Search over biaxial strain in the (010) plane for a wanted density of states near the Fermi level of Zr2TiPdSi4 (Pm)

The density of states near the Fermi level of Zr2TiPdSi4 (Pm) is to reach 0.506 states/eV per atom within 0.003 states/eV per atom. The biaxial strain in the (010) plane needed is found by calculations with SCAN in VASP 6.6.1. Crystal structures relaxed with r2SCAN before these calculations. The available settings are limited to -2.4, -1.2, 0, +1.2 and +2.4 %.

The first run, at +2.4 %, gives 0.514 states/eV per atom. The first run used the extreme setting, and its value was too high, so only settings on one side remain. Next is 0 %, giving 0.485 states/eV per atom. The last two runs, joined by a straight line, put the target near +1.7 %. At +1.2 %, the closest setting available: 0.507 states/eV per atom. The search is complete after three runs, as this result lies within tolerance.